At which thickness of a film with (001) faces does the minimum direct gap of ScVO4 (I4_1/a) reach 2.47 eV, within 0.02 eV? We answer this with PBEsol calculations in the unnamed plane-wave code. The settings available for the runs are 5.3, 7.9, 10.6 and 13.2 Å, and no others.

At 10.6 Å, the first result is 2.42 eV.

That is too low. One run does not show which way to go, so a second run follows at 7.9 Å. It gives 2.47 eV. This meets the target of 2.47 eV within the tolerance. The search is complete.